At what strain along [0001] under uniaxial stress does ScTe (NiAs type) have a c-axis Drude plasma energy of 3.839 eV, within 0.005 eV? This is determined by calculation, using PBEsol in Quantum ESPRESSO. Only the settings -2.4, -1.2, 0, +1.2 and +2.4 % are available for calculation.

At 0 % the result is 3.803 eV. That is too low. To establish the direction, a second run at +2.4 % was made, giving 3.745 eV. A straight line through the last two runs reaches the target at about -1.5 %. The nearest available setting is -1.2 %, which gives 3.821 eV. A straight line through the last two runs suggests -2.1 %. The nearest setting that can be used is -2.4 %, giving 3.839 eV. This is within tolerance of the target, so the search ends after four runs.

The runs described above are listed below in the order in which they were carried out.

```
strain (%)  c-axis Drude plasma energy (eV)
0                                     3.803
2.4                                   3.745
-1.2                                  3.821
-2.4                                  3.839
```